The aim here is to find the share of Al replaced by Sc at which AlAgO2 (R-3m) has a lattice parameter c of 18.2970 Å to within 0.0060 Å. We address this with PBEsol in VASP 6.6.1. Runs are available at 0, 33.3, 66.7 and 100 % and at no other settings.

At 66.7 %, the starting point, the result is 18.3135 Å. This is too high. We needed a second point to see which direction helps and chose 33.3 %, which gives 18.2993 Å. This is within the tolerance of the target value, so the search ends here after two runs.